We determine, through calculations with PET-OMAD-S in UPET, the biaxial strain in the (010) plane at which the in-plane stress of TiTaAl6 (Cmmm) equals −10.41 GPa within 0.90 GPa. Only the settings -3, -1.5, +1.5 and +3 % were available for the calculations, and any answer must be drawn from them.

We begin at −1.5 %, which yields −4.63 GPa.

The value so far was too high. Because more stretching needs more tensile stress, the next run used −3 %, which gave −9.91 GPa.

That is close enough to the target of −10.41 GPa, and the search is complete after two runs.